# In search of the right isotropic strain: the shortest interatomic distance of CoPdO2 (R-3m)

The aim here is to find the isotropic strain at which CoPdO2 (R-3m) attains a shortest interatomic distance of 1.864 Å, to within 0.004 Å. The answer comes from calculations with r2SCAN, run in the unnamed code. Within this study, a crystal can be computed at -3.53, -3.19, -1.51, 0, +1.13 and +1.4 % only.

Starting at +1.4 % gives a value of 1.916 Å. It is well established that stretching the lattice lengthens the bonds. As the current result was too high, the setting +1.13 % was the sensible next choice, and it returned 1.911 Å.

The two latest results, joined by a straight line, suggest about −1.41 %. At −1.51 %, the closest available value, the calculation gives 1.867 Å. The result falls within the tolerance, which concludes the search.